### Finding the share of O replaced by Cl that gives Al2Ga2SnO8 (C2/m) a chosen distance to the site's neighbours

We want the share of O replaced by Cl that brings the distance to the site's neighbours of Al2Ga2SnO8 (C2/m) to 2.417 Å, to within 0.005 Å. Calculations with r2SCAN+D3(BJ) in the unnamed code are used to find it. The workflow can run calculations only at 0, 2.5, 4.17 and 6.25 %.

At 6.25 %, the first calculation gives 2.463 Å.

With the first result too high and the first setting already at the edge of the range, there is only one direction left to search. Running 2.5 % next gives 2.406 Å.

The target lies between the results at 2.5 % and 6.25 %, so the next run is at 4.17 %, between the two. It gives 2.418 Å.

That is close enough to 2.417 Å to fall within the tolerance, and the search stops after three runs.

Exactly 2.417 Å would correspond to about 4.03 %, interpolated between the runs.

The following table gives each run from the steps above, in the order in which they were made.

```
share replaced (%)  mean distance to neighbours (Å)
6.25                                          2.463
2.5                                           2.406
4.17                                          2.418
```